# Formation energy across crystals that contain titanium

The question is which of 12 crystals that contain titanium has a formation energy of −0.74 eV/atom, within 0.10 eV/atom. I calculated the formation energy for one candidate at a time, with AM05 in SIESTA 5.4.2.

Each candidate's mean nearest-neighbour distance is known from earlier calculations, as follows:

```json
[
  {"candidate": "TiNbMo2N4", "structure": "Pmmm", "mean nearest-neighbour distance (Å)": 2.13},
  {"candidate": "LiTi2O4", "structure": "spinel", "mean nearest-neighbour distance (Å)": 2.00},
  {"candidate": "Ti2WN3", "structure": "Immm", "mean nearest-neighbour distance (Å)": 2.10},
  {"candidate": "TiSnO3", "structure": "cubic perovskite", "mean nearest-neighbour distance (Å)": 2.12},
  {"candidate": "TiPbSeO2", "structure": "P4mm", "mean nearest-neighbour distance (Å)": 2.18},
  {"candidate": "TiTaSiGe", "structure": "Pmm2", "mean nearest-neighbour distance (Å)": 2.67},
  {"candidate": "Ca2TiSnO6", "structure": "Fm-3m", "mean nearest-neighbour distance (Å)": 2.11},
  {"candidate": "Ti4SN4O", "structure": "Cm", "mean nearest-neighbour distance (Å)": 1.91},
  {"candidate": "TiCoNiSi6", "structure": "P3m1", "mean nearest-neighbour distance (Å)": 2.32},
  {"candidate": "LiTi4CuS8", "structure": "F-43m", "mean nearest-neighbour distance (Å)": 2.31},
  {"candidate": "Sr2ZrTiO6", "structure": "P4/mmm", "mean nearest-neighbour distance (Å)": 2.14},
  {"candidate": "Ti3NiSi4", "structure": "Pm", "mean nearest-neighbour distance (Å)": 2.44}
]
```

I went by a trend seen in earlier results for crystals that contain titanium. Those with a larger mean nearest-neighbour distance mostly have a higher formation energy.

Ti4SN4O came first. Its formation energy is −1.68 eV/atom. Too low, so I picked Ca2TiSnO6, whose mean nearest-neighbour distance is larger at 2.11 Å. Its result is −2.61 eV/atom. The rule of thumb doesn't hold for Ca2TiSnO6. Its result moved away from the target, so mean nearest-neighbour distance is not the whole story. To bring the value up toward the target, we pick a crystal with a larger mean nearest-neighbour distance, namely Ti3NiSi4 with 2.44 Å. It yields −0.67 eV/atom. That settles it, after three runs in total.